## Locating a crystal with a given band gap among crystals that contain phosphorus

The task is to find, among 10 crystals that contain phosphorus, one with a band gap of 1.19 eV within 0.06 eV. Candidates are calculated one after another using LDA in PySCF. Each crystal structure was first relaxed with PBEsol, and the calculations were then performed on the relaxed structures.

Each candidate is listed below together with its mean atomic mass, which is known in advance.

```
candidate     structure  mean atomic mass (u)
Ga3BP4            P-43m                  43.0
HoP           rock salt                  98.0
YbGeP2             P3m1                  76.9
LiZnP      half-Heusler                  34.4
Al2AsP              R3m                  40.0
In2SbP            P-4m2                  95.6
NbAuP2             R-3m                  88.0
AlGa3AsP3          P3m1                  50.5
Al5AsP4             I-4                  33.4
Ca2PBr             R-3m                  47.8
```

For crystals that contain phosphorus, previous calculations suggest that as the mean atomic mass rises, the band gap tends to fall. We choose the next candidate on that basis.

The search begins with HoP, for which the result is 0.00 eV. Since the value is too low, we try AlGa3AsP3, whose mean atomic mass is lower at 50.5 u. The result is 0.91 eV. A linear estimate from the last two results suggests a mean atomic mass of about 35.9 u. Among those left, LiZnP is nearest, with 34.4 u. Its result is 1.19 eV. This is the crystal we were looking for, so the search stops here.